**Finding the thickness of a film with (11-20) faces that gives MgZnO2 (P3m1) a target electron affinity**

For MgZnO2 (P3m1), I need the thickness of a film with (11-20) faces that brings the electron affinity to 3.344 eV, within 0.010 eV. The runs use PBEsol+D3(BJ) in SIESTA 5.4.2. My choice is limited to 4.9, 6.5, 8.2 and 9.8 Å.

I start at 4.9 Å. It gives 3.174 eV. Since the first run sat at an extreme setting and gave too low a value, only one direction is left to search. The next run used 6.5 Å. It gave 3.337 eV. This is close enough to 3.344 eV. The search ends after two runs.